### Finding the strain along [110] under uniaxial stress at which Hf2Ta5C7 (I4/mmm) reaches a chosen density

The aim here is to find the strain along [110] under uniaxial stress at which the density of Hf2Ta5C7 (I4/mmm) reaches 13.72 g/cm³, within 0.01 g/cm³. This is done with calculations using SevenNet-0 in SevenNet 0.13.0. It should be kept in mind that runs are possible only at 0, +1, +2 and +3 %.

The search starts at 0 %, where the result is 13.80 g/cm³. At this stage the value is too high. Since stretching a crystal usually lowers its density, the search moved to +1 %, and the calculation there gave 13.72 g/cm³. This is within the tolerance of the target, so the search ends here.